This section describes a search among 9 crystals of space group P3m1 that contain platinum for an elastic constant C33 of 350.10 GPa, within a tolerance of 7.00 GPa. Each candidate was calculated in turn with EAM as implemented in LAMMPS 22 Jul 2025.

For each candidate, the volume per atom is already known from earlier calculations, as listed below.

```
candidate   volume per atom (Å³)
Co3Cu4Pt                  11.785
Cu3AgPt2                  13.451
CoPdPt                    13.634
Fe3Ni2Pt                  11.481
Al2CuPt2                  15.481
CoCuPt                    12.426
Al3NiCuPt                 13.675
Co2Ni2PdPt                12.380
NiCuPt                    12.244
```

Earlier results for crystals of space group P3m1 that contain platinum show that those with a larger volume per atom mostly have a lower elastic constant C33. We use this to guide the choice of candidates. For the first candidate, NiCuPt, the calculation yields an elastic constant C33 of 251.13 GPa. The result falls short of the target, which points to a crystal with a smaller volume per atom. For Fe3Ni2Pt, with 11.481 Å³, the value is 349.64 GPa. With this result, the crystal is identified after two runs.